# Volume per atom of SnS2 (Fd-3m) as a function of share of S replaced by Se

Target: volume per atom of SnS2 (Fd-3m) equal to 24.95 Å³ ± 0.20 Å³, varying the share of S replaced by Se. Method: mBEEF, run in VASP. Calculations are available only at the following settings: 0, 25, 62.5, 87.5 and 100 %.

At 0 % the calculation yields 24.11 Å³. With 62.5 %, the next run gives 26.21 Å³. This setting was chosen because the first run, made at the outermost available setting, gave a value below the target, which leaves settings on one side only. Assuming a straight line through the last two results, the target lies near 25 %. The run is made at the closest available setting, 25 %, and gives 24.92 Å³. With this result the target of 24.95 Å³ is reached within the tolerance, and the search stops.

The runs are summarized in the following table, in chronological order.

| share replaced (%) | volume per atom (Å³) |
|---|---|
| 0 | 24.11 |
| 62.5 | 26.21 |
| 25 | 24.92 |